Selecting from crystals of space group Pmm2 by minimum direct gap

Which of 12 crystals of space group Pmm2 has a minimum direct gap of 2.827 eV, within 0.100 eV? The minimum direct gap is calculated for one candidate at a time with LAK in VASP 6.6.1. With PBEsol, the crystal structures had been relaxed prior to the calculations reported here.

Below, each candidate appears with its known mean atomic mass.

| candidate | mean atomic mass (u) |
|---|---|
| HfTiPb2O6 | 73.7 |
| ZrHf3O8 | 62.9 |
| Ba2LaTaO6 | 69.1 |
| Sr2LaTaO6 | 59.1 |
| AlGa5As6 | 68.8 |
| CuAuIBr | 116.8 |
| Ca2LaTaO6 | 49.6 |
| CaMgAsI | 66.6 |
| Sr2TiSnO6 | 43.8 |
| Nb2AuBiO6 | 68.8 |
| Ba2TiSnO6 | 53.7 |
| VPb2BiO6 | 77.0 |

Guiding the choice is a trend seen in earlier results for crystals of space group Pmm2: a higher mean atomic mass mostly goes with a smaller minimum direct gap. The search begins with Sr2TiSnO6, which gives 3.384 eV. This is too high, so a crystal with a higher mean atomic mass comes next: Ca2LaTaO6, whose mean atomic mass is 49.6 u. It gives 2.833 eV. This is the crystal that was looked for, and the search ends here.